## Search among crystals that contain tantalum for a given density

Which of these 10 crystals that contain tantalum reaches a density of 14.91 g/cm³ within 0.30 g/cm³? Running them in turn with PET-OMat-S in UPET 0.3.1.

Mean atomic mass is already known for every candidate. Listed below.

```
candidate,mean atomic mass (u)
ZrTiTa2Co8 (P3m1),81.0
Ta2CuRu (P4/mmm),131.6
Sr2TaSnO6 (P4/mmm),57.1
TaFeRu2 (Heusler),109.7
Ba2TaSnO6 (P4/mmm),67.0
TiTaMo2Si4 (Pmm2),66.6
Ta2Co (I4/mcm),140.3
TaFePb2O6 (Fm-3m),74.7
Ta4P3C (Pm-3m),103.6
Rb3TaSe4 (I-42m),94.2
```

For crystals that contain tantalum, a higher mean atomic mass mostly goes with a higher density. That is from earlier results. We use it to pick the next candidate.

First calculation, Ba2TaSnO6: 7.42 g/cm³.

Too low a result points to a higher mean atomic mass, and Ta2CuRu, at 131.6 u, is calculated next, yielding 14.07 g/cm³.

Linear estimate for mean atomic mass: 139.8 u. Ta2Co is closest among those left, with 140.3 u. Value 14.98 g/cm³.

Ta2Co: 14.98 g/cm³. On target. Finished.